We searched for the biaxial strain in the (0001) plane that brings the maximum zone-centre phonon frequency without LO shift of Al2GaInP4 (P3m1) to 433.1 cm⁻¹ within 1.0 cm⁻¹, calculating each setting with PET-OMat-S in UPET 0.3.1. The available runs are restricted to -1.5, 0, +1.5 and +3 %, and intermediate settings were not computed.

A first calculation at +1.5 % yields 426.9 cm⁻¹. As the result is too low and the direction is not yet known, a second run at −1.5 % followed, giving 440.1 cm⁻¹.

A linear estimate from the last two runs points to about +0.1 %. We used 0 %, as near to this as possible, and found 433.4 cm⁻¹. With this the target of 433.1 cm⁻¹ is met within the tolerance, and the search is complete.